Picking a crystal by minimum direct gap among crystals that contain magnesium

Among 10 crystals that contain magnesium, I looked for one with a minimum direct gap of 0.856 eV, give or take 0.080 eV. Each candidate was calculated separately with LDA in Elk 10.4.9. Structural relaxation was done separately, with PBEsol, before any of these values were calculated.

Known mean atomic mass for all candidates:

| candidate | mean atomic mass (u) |
|---|---|
| RbMg4As2P (P4/mmm) | 45 |
| BaMg2Sb2 (P-3m1) | 86 |
| MgSe (NiAs type) | 52 |
| NaMg4As2P (P4/mmm) | 38 |
| LaMgScO4 (I4mm) | 39 |
| BaMg2Bi2 (P-3m1) | 121 |
| MgO (rock salt) | 20 |
| MgCd2Te3 (P3m1) | 105 |
| Mg3SeS2 (P-6m2) | 36 |
| CaMgAsI (Pmm2) | 67 |

What helps here is that, in earlier results for crystals that contain magnesium, a higher mean atomic mass has mostly come with a smaller minimum direct gap. So the mean atomic mass can guide which one to check.

The first candidate is MgSe, and its minimum direct gap comes out at 2.237 eV. Too high. Moving to a higher mean atomic mass, the next candidate is BaMg2Sb2 (86 u), which gives 1.466 eV. Since the result is above the target, I picked a crystal with a higher mean atomic mass, MgCd2Te3 with 105 u, and got 0.904 eV. This one meets the target of 0.856 eV, so the search ends here after three runs.